A target band gap among crystals that contain indium

The question is which of 11 crystals that contain indium has a band gap of 0.5 eV, within 0.1 eV. We calculate the band gap with PBEsol in SIESTA, one candidate at a time. Before these calculations, the crystal structures had already been relaxed with PBE. Here's the mean atomic mass of each candidate, known before we start.

```
candidate      structure  mean atomic mass (u)
ScGaInN3          P2_1/m                    45
Al2GaInSb2As2         Pm                    79
Ga3InO6               Cm                    42
GaInP2              P3m1                    62
Al4In3Sb4As3         R3m                    83
GaInSnO5            P2/m                    48
AlIn2As3            Imm2                    80
TiIn                R-3m                    81
Mg2Ga3InO8          R-3m                    36
Al3InO6               Pc                    29
GaInGeSe4          I-4m2                    82
```

We can lean on what is known for crystals that contain indium. There, those with a higher mean atomic mass have mostly shown a smaller band gap, and this guides the choice. So we try Mg2Ga3InO8 first, and the band gap is 2.4 eV. Since that's too high, we look for a higher mean atomic mass. For Al2GaInSb2As2 the mean atomic mass is 79 u, and the result is 0.0 eV. The value is below the target, so we move to GaInP2, with its lower mean atomic mass of 62 u. It gives 0.5 eV. This result falls within the tolerance, which makes this crystal the one being looked for.